**Tuning the volume per atom of Sr2TiNbO6 (I4/m) by biaxial strain in the (001) plane**

Target: a volume per atom of 13.323 Å³ ± 0.030 Å³ for Sr2TiNbO6 (I4/m). Parameter varied: biaxial strain in the (001) plane. Method: PBE, SIESTA 5.4.2. Calculations can be carried out at the following settings only: 0, +1, +2 and +3 %.

Starting at 0 %, the calculation yields 12.767 Å³. The current result is too low. It is known that stretching a crystal usually gives it more volume, so the search moves to +1 %, where the value is 12.941 Å³. Estimate (straight line through the last two runs): about +3.2 %. Next run at +3 %, nearest available. Result: 13.321 Å³. The value is within the tolerance, which ends the search after three runs.